The target is a minimum direct gap of 3.464 eV for BaHf2PbO6 (P4/mmm), within 0.010 eV. The setting to vary is the shear strain between [110] and [001]. Each run uses LDA in SIESTA 5.4.2. Before these calculations, the structures were relaxed with PBEsol. The available settings are 0, +2.25, +4.5 and +6.75 %, and no others.

The first run is at 0 %. It gives 3.503 eV.

The first run sat at an end of the range. Its value was too high. So only the settings on one side are left. We try +2.25 % next and get 3.469 eV.

The result is close enough to 3.464 eV. The search ends after two runs.